Tuning the band gap of CdO (zinc blende) by thickness of a film with (110) faces

The thickness of a film with (110) faces is sought at which the band gap of CdO (zinc blende) comes to 0.458 eV, to within 0.020 eV. Runs use LDA with GPAW 26.7.0 with local orbitals. The crystal structures were relaxed beforehand with PBEsol. Calculations are available only at 5.4, 7.2, 9 and 10.7 Å.

The search begins at 5.4 Å with a result of 0.775 eV. A value above the target at the end of the range leaves only one direction open. The run with 9 Å comes next and gives 0.515 eV. The change was in the right direction but too small. A run further on, at 10.7 Å, gives 0.444 eV. This value is close enough to 0.458 eV, so no further runs are needed. Total: three runs.